**Finding the strain along [0001] under uniaxial stress that gives NiSb (NiAs type) a target transverse strain**

For NiSb (NiAs type), we search for the strain along [0001] under uniaxial stress that gives a transverse strain of -0.62 % within 0.06 %, using PBEsol in VASP. For this question, the data set offers runs at -2, -1, +1 and +2 % and nowhere else.

We start at +1 % and obtain -0.31 %.

The current value is too high, and a crystal that is stretched in one direction usually shrinks across it. The search therefore continues with +2 %, where it finds -0.59 %.

With this result inside the tolerance, the search is complete.